This entry searches for the biaxial strain in the (110) plane at which the mean nearest-neighbour distance of Li6MgF8 (Fm-3m) is 1.9942 Å, allowing 0.0020 Å. PET-MAD-S 1.6 calculations in UPET supply the values. Runs are possible only at the following settings: -2, -1, 0, +1 and +2 %.

I start at +2 %, which gives 1.9981 Å.

So far the result is too high. It is known that stretching a crystal usually moves its atoms apart. That points to 0 % as the next setting, and it gives 1.9883 Å.

From the last two runs, a linear estimate gives +1.2 %. The closest setting available is +1 %, and it gives 1.9932 Å.

The target of 1.9942 Å is now met within the tolerance, so the search ends after three runs.